Our aim is to find the strain along [100] under uniaxial stress at which TaNb2N3 (Amm2) has a uniaxial stress of 4.27 GPa, within 0.90 GPa. To this end we carry out a series of MACE-MPA-0 calculations in MACE. The only settings at which we can run the calculation are -2, -1, +1 and +2 %.

The search opens with a run at −1 %, which gives −4.36 GPa. We know that more stretching needs more tensile stress. With the current value too low, this points us toward +2 %, and the run there gives 8.92 GPa.

By a linear estimate from the last two runs, the target should lie at about +0.9 %. The run at +1 %, the nearest setting available, gives 4.37 GPa. This meets the target of 4.27 GPa within the tolerance, which brings the search to an end.